Zn3Pt3Sn2 (Pmm2): finding the strain along [100] under uniaxial stress that gives the wanted density

At which strain along [100] under uniaxial stress does the density of Zn3Pt3Sn2 (Pmm2) reach 12.931 g/cm³, within 0.005 g/cm³? I answered this with PBEsol calculations in VASP. I have -2, -1, 0, +1 and +2 % to choose from when setting up runs, and nothing in between.

First run: 0 %, result 12.954 g/cm³. The result so far is too high. Since stretching a crystal usually lowers its density, I moved to +2 %, which gives 12.893 g/cm³. From a linear estimate over the last two runs, the target should be near +0.8 %. The nearest setting I can use is +1 %: 12.929 g/cm³. This meets the target of 12.931 g/cm³ within the tolerance, and I stopped after three runs.